### Solution: a crystal among chromium vacancies with a set defect formation energy

We search 9 chromium vacancies for a defect formation energy of 5.00 eV, allowing 0.10 eV. The candidates are calculated one after another with PBE, using Quantum ESPRESSO.

From earlier calculations we know the maximum shift of a host atom of each candidate. These values are collected below.

```
candidate  crystal structure                        defect  max. shift of a host atom (Å)
La2CrAlO6                R-3  Cr vacancy, cell of 39 atoms                           0.35
TiCrN2                P4/mmm  Cr vacancy, cell of 31 atoms                           0.09
CrN                   I4/mmm  Cr vacancy, cell of 31 atoms                           0.11
NbCr2            cubic Laves  Cr vacancy, cell of 23 atoms                           0.07
NaCrSe2                 R-3m  Cr vacancy, cell of 27 atoms                           0.18
TiCrS4                  Cmmm  Cr vacancy, cell of 23 atoms                           0.18
Cr2CuS4               spinel  Cr vacancy, cell of 27 atoms                           0.17
K3NaCr2O8              P-3m1  Cr vacancy, cell of 27 atoms                           0.57
CrSi2                 P6_422  Cr vacancy, cell of 26 atoms                           0.08
```

Among chromium vacancies, a larger maximum shift of a host atom mostly goes with a higher defect formation energy, according to earlier results. We use this to choose the next candidate.

The search starts with the Cr vacancy in Cr2CuS4, which gives 3.67 eV. Too low. A larger maximum shift of a host atom should help, so the next candidate is the Cr vacancy in TiCrS4, with a maximum shift of a host atom of 0.18 Å. It gives 4.01 eV. To bring the value up, we pick a crystal whose maximum shift of a host atom is larger: the Cr vacancy in La2CrAlO6, at 0.35 Å. The result is 4.98 eV. Its value matches the target of 5.00 eV within the tolerance, and the search stops after three runs.